Target: a density of states near the Fermi level of 0.621 states/eV per atom (within 0.010 states/eV per atom) for ReMoSe2S2 (P-6m2). The biaxial strain in the (0001) plane is varied and each setting is calculated with PBE in CP2K. The crystal structures were relaxed beforehand with PBE+D3(BJ). The answer is limited to the computed settings, which are 0, +1.2, +2.4 and +3.6 %.

The search begins at 0 % with a result of 0.379 states/eV per atom. Because the first run, at the end of the range, gave too low a value, all remaining candidates lie on one side. The next is +1.2 %, with a result of 0.441 states/eV per atom.

Right direction, not far enough: the next run is at +3.6 %, giving 0.622 states/eV per atom. The result lies within the tolerance, and the search stops here. Exactly 0.621 states/eV per atom would lie at about +3.59 %, interpolated between the runs.